At what biaxial strain in the (0001) plane does the mean nearest-neighbour distance of WSe2 (P6_3/mmc) reach 2.519 Å, within 0.002 Å? We answer this with GFN1-xTB calculations in tblite. Pick from -2.4, -1.2, 0, +1.2 and +2.4 %. Those are the only settings we can run.

We start at -1.2 %. The result is 2.512 Å. With the value too low, we look to what we know: stretching a crystal usually moves its atoms apart. This points to 0 %, which gives 2.520 Å. That falls within the tolerance. We are done after two runs. If we interpolate between the runs, the value hits exactly 2.519 Å at about -0.15 %.